At which share of Te replaced by Se does the maximum zone-centre vibration frequency of Te (P3_121) come to 188 cm⁻¹, within 5 cm⁻¹? We answer this with calculations using r2SCAN+D3(BJ) in VASP 6.6.1. Runs are possible only at 0, 33.3, 50, 91.7 and 100 %, and the search therefore stays within this set.

The first run, at 100 %, gives 252 cm⁻¹.

The value from the first run is too high. That run used an extreme setting, so the search moves to the one side left open and tries 50 %. The result is 213 cm⁻¹.

A straight line through the two latest runs points to about 17.9 %. The closest available setting, 33.3 %, returns 187 cm⁻¹.

The value falls within the tolerance. We stop the search.